## Finding the biaxial strain in the (0001) plane that gives TlBiSe2 (R-3m) a chosen mean nearest-neighbour distance

We want the biaxial strain in the (0001) plane at which TlBiSe2 (R-3m) has a mean nearest-neighbour distance of 2.999 Å, within 0.002 Å. To find it, runs are made with PET-OMAD-S in UPET. A run may be requested at -2.4, -1.2, 0, +1.2 and +2.4 %, but not at any other setting.

At +1.2 %, the starting point, the result is 3.016 Å.

As things stand the result is too high. We know that stretching a crystal usually moves its atoms apart, and this points towards -1.2 %. That setting gives 2.999 Å. Since this is close enough to 2.999 Å, the search ends at this point.